The question was at which biaxial strain in the (111) plane the density of Ge7C (P-43m) would reach 5.582 g/cm³, within 0.010 g/cm³, and we answered it with PBEsol calculations in GPAW 26.7.0. Only the settings -1.6, -0.8, 0, +0.8 and +1.6 % are admissible for the calculations.

We opened with a run at 0 %. It returned 5.450 g/cm³. At this point the value was too low. We knew that stretching a crystal usually lowers its density, so we moved to −0.8 %, which gave 5.517 g/cm³.

A straight line through the last two runs reached the target at about −1.58 %. The nearest setting available was −1.6 %, and it gave 5.584 g/cm³. That landed within the tolerance, which ended the search.